For NiGe (Pnma) we are looking for the biaxial strain in the (001) plane that gives a volume per atom of 13.03 Å³, with a tolerance of 0.01 Å³. The calculations use PET-OMAD-S in UPET 0.3.1. The list of possible settings is short: -0.75, 0, +0.75 and +1.5 %. Nothing outside that list can be run.

The first run is at 0 %, and it gives 13.10 Å³.

The value so far is too high. We know that stretching a crystal usually gives it more volume, so the next setting should be on the side this points to. That is -0.75 %, and it gives 13.03 Å³.

Close enough, so no further runs are needed.